Here I looked for the biaxial strain in the (001) plane that gives ZrHf5N6 (C2/m) a mean nearest-neighbour distance of 2.223 Å, allowing a deviation of 0.001 Å. All runs used PET-OMAD-S in UPET. Keep in mind that we can only run the calculations at -3, -2, -1 and 0 %, so the answer has to be one of those settings.

A first run at 0 % gives 2.233 Å. The current result is too high, and stretching a crystal usually moves its atoms apart. Putting those two together, the next setting to try was -2 %. It gave 2.219 Å. The last two points, joined by a straight line, hit the target at about -1.4 %. The nearest setting to that is -1 %, which comes out at 2.225 Å. No setting hits the target. The results for -2 % and -1 %, which are neighbours in the range, bracket 2.223 Å, but neither is within the tolerance. The closer of the two is -1 %, at 2.225 Å. A straight line between them reaches 2.223 Å at about -1.3 %.